### Ga8As5P3 (P2): reaching a target mean nearest-neighbour distance by varying the strain along [100] under uniaxial stress

We vary the strain along [100] under uniaxial stress for Ga8As5P3 (P2). The goal is a mean nearest-neighbour distance of 2.3921 Å, within 0.0007 Å. The calculations use r2SCAN in VASP. Settings in between cannot be run. The allowed settings are -2.25, -1.5, -0.75 and 0 %.

We begin with 0 %. This gives 2.3966 Å.

So far the result is too high. Since stretching a crystal usually moves its atoms apart, we move to −0.75 %. The result is 2.3925 Å.

This result matches 2.3921 Å within the tolerance. So the search is complete.